Sought: the biaxial strain in the (001) plane that gives MgF2 (rutile) a mean nearest-neighbour distance of 1.9856 Å ± 0.0020 Å. Method: PBE+D3(BJ). Program: GPAW 26.7.0. Calculations are available only at -1, -0.5, 0, +0.5 and +1 %.

An initial calculation at 0 % gives 1.9947 Å. It is known that stretching a crystal usually moves its atoms apart. As the value so far is too high, the search continued with -1 %. The result was 1.9760 Å. A straight line through the last two runs reaches the target at about -0.49 %. The nearest available setting is -0.5 %, which gives 1.9853 Å. This satisfies the tolerance for the target value 1.9856 Å, and the search ends after three runs.

All runs described above are listed below in the order in which they were carried out.

| strain (%) | mean nearest-neighbour distance (Å) |
|---|---|
| 0 | 1.9947 |
| -1 | 1.9760 |
| -0.5 | 1.9853 |